Using AM05 in SIESTA, the formation energy was calculated for one candidate at a time, to find which of 15 crystals that contain gallium reaches −0.44 eV/atom, within 0.02 eV/atom. The table lists the mean nearest-neighbour distance of the candidates, as obtained in earlier calculations.

```
candidate      structure  mean nearest-neighbour distance (Å)
AlGa2InO6             R3                                 1.95
AlGaAu2S4            I-4                                 2.34
AlGa2InSbP3           Pm                                 2.44
GaAg2Au            P-6m2                                 2.81
Al2GaInSb4         P-4m2                                 2.70
Al2GaInTe2Se2         C2                                 2.66
GaAu5P            P4/mmm                                 2.67
Al2Ga3As2P3          R3m                                 2.40
Ga5AsN4            I-4m2                                 2.03
GaIn5Sb5As            Cm                                 2.74
Al5Ga3Sb4As4          Pm                                 2.54
AlGa2P3               Cm                                 2.37
GaAuTeSe             R3m                                 2.53
Ga4AsP3             Amm2                                 2.38
Al3GaH12            R-3m                                 1.75
```

Among crystals that contain gallium, a larger mean nearest-neighbour distance has mostly gone with a higher formation energy in earlier results, and the search uses this.

The first candidate is Al5Ga3Sb4As4, whose formation energy comes out at −0.21 eV/atom. Since the value is too high, the next candidate should have a smaller mean nearest-neighbour distance. That is Al2Ga3As2P3, at 2.40 Å, and it yields −0.41 eV/atom. A straight-line estimate through the last two results lands at a mean nearest-neighbour distance of about 2.38 Å. Since Ga4AsP3, at 2.38 Å, is closest among the rest, it was run next and gave −0.38 eV/atom. Contrary to the rule of thumb, Ga4AsP3 took the value further from the target. The mean nearest-neighbour distance is evidently not the only factor, so the search carries on. Since the value is too high, the next candidate should have a smaller mean nearest-neighbour distance. That is AlGa2P3, at 2.37 Å, and it yields −0.43 eV/atom. That matches the target of −0.44 eV/atom, and the search ends with this crystal.